Which of 13 crystals of 6 elements has a band gap of 1.279 eV, within 0.200 eV? We calculate the band gap candidate by candidate with HSE06@PBE in GPAW 26.7.0. We first relax all structures with PBEsol and then run the calculations on them.

The candidates and their known mean atomic mass are:

```
candidate	mean atomic mass (u)
CsKAgBiI4Br2 (I-4m2)	115.6
Rb2ZnCdH4I6O2 (P1)	71.6
Li4H8I2BrClO4 (Pm)	23.4
BaSnC2S2N2Cl2 (Pm)	44.3
Al2GaInSbAsP2 (Pm)	62.1
Li4H8IBr2ClO4 (Pm)	21.1
CsKAgBiI2Br4 (I-4m2)	106.2
CsKAgBiI5Br (Imm2)	120.3
NaCa2LiSi2H2O8 (P1)	18.5
BaCdC2S2N2Cl2 (Pm)	43.7
CsKAg4IBrCl4 (Pm)	79.3
Ba2C2S2IN2Cl (Pm)	55.3
SrCaH4C2Cl2O6 (Cm)	20.2
```

Among crystals of 6 elements, a higher mean atomic mass has mostly gone together with a smaller band gap in earlier results, and the search makes use of this.

1. Candidate one is SrCaH4C2Cl2O6, which yields 5.270 eV.
2. To lower the result, we pick CsKAgBiI2Br4, whose mean atomic mass is higher at 106.2 u. The calculation gives 1.642 eV.
3. The last two results define a line that meets the target at a mean atomic mass of roughly 114.8 u. We choose CsKAgBiI4Br2, with 115.6 u, and get 1.474 eV.

With its value inside the tolerance around the target of 1.279 eV, this crystal completes the search after three runs.